This search varies the biaxial strain in the (10-10) plane for YRu3Si2 (P6/mmm). The target in-plane stress is -5.292 GPa, within 1.000 GPa. Each run is a calculation with PBEsol in VASP 6.6.1. The available settings are -3, -1.5, +1.5 and +3 %. No other setting can be run.

Start at +3 %. The run gives 9.425 GPa. Result so far: too high. From physics, more stretching needs more tensile stress. The search therefore continues with -1.5 %, which gives -5.246 GPa. This is close enough. The search stops.